Locating a crystal of a given minimum optical phonon frequency among crystals with the Heusler structure

We ask which of 14 crystals with the Heusler structure has a minimum optical phonon frequency of 119 cm⁻¹, within 5 cm⁻¹, and calculate the minimum optical phonon frequency one candidate at a time with PET-OMat-S in UPET 0.3.1.

Each candidate already has a calculated bulk modulus, shown in the table.

```
candidate  bulk modulus (GPa)
MgScAg2                    73
KNa2As                     20
TiCr2Mo                   201
Ti2VPt                    155
TiCo2Sn                   156
AlNi2Ge                   150
FeCo2Sn                   155
KNa2P                      22
Ti2AlRu                   145
LiAgPd2                    96
Ti2NbPt                   167
HfV2Si                    143
NbRuMo2                   223
Li2InCu                    41
```

Earlier work on crystals with the Heusler structure shows the minimum optical phonon frequency mostly rising together with the bulk modulus, so candidates with a higher bulk modulus are expected to have a higher minimum optical phonon frequency.

1. The first candidate is KNa2P, and its minimum optical phonon frequency comes out as 113 cm⁻¹.
2. The result falls short of the target. We therefore pick Li2InCu, whose bulk modulus is higher at 41 GPa, and obtain 85 cm⁻¹.
3. Contrary to the rule of thumb, Li2InCu takes the value further from the target. The bulk modulus alone does not decide the outcome, and we continue. Since the value lies below the target, we choose a higher bulk modulus and calculate LiAgPd2 (96 GPa), which gives 116 cm⁻¹.

This crystal meets 119 cm⁻¹, and the search concludes.